**Screening of crystals of space group C2/m that contain sulfur for a prescribed formation energy**

The formation energy is calculated with PBEsol in CP2K for one candidate at a time, until one of 14 crystals of space group C2/m that contain sulfur gives −0.552 eV/atom within 0.070 eV/atom. The volume per atom of each candidate is known from earlier calculations and is listed below.

| candidate | volume per atom (Å³) |
|---|---|
| HfTi3S8 | 18.979 |
| LaLuS3 | 23.905 |
| Sn6Te3Se2S | 29.386 |
| Na3LuY2S6 | 21.920 |
| TiSn3Te2Se2S4 | 26.154 |
| HfSi3S8 | 17.880 |
| Sr2SO5 | 15.555 |
| LiCrS2 | 15.198 |
| W2S3O3 | 20.378 |
| TiSn3Te4S4 | 27.575 |
| Sn5PbS6 | 25.085 |
| Pb4TeSe2S | 29.712 |
| BaW2S6 | 24.832 |
| Nb2WSnS8 | 20.895 |

Among crystals of space group C2/m that contain sulfur, a larger volume per atom has mostly been found together with a higher formation energy in earlier calculations, and the search is guided accordingly.

For HfTi3S8, the first candidate, the formation energy comes out as −1.356 eV/atom. Too low. A larger volume per atom is chosen next, that of BaW2S6 (24.832 Å³), which yields −0.912 eV/atom. From a straight line through the two latest results, a volume per atom of about 29.578 Å³ is expected. Of the remaining crystals, Pb4TeSe2S (29.712 Å³) is nearest, giving −0.499 eV/atom. The search among the crystals ends here, since this one fulfils the condition.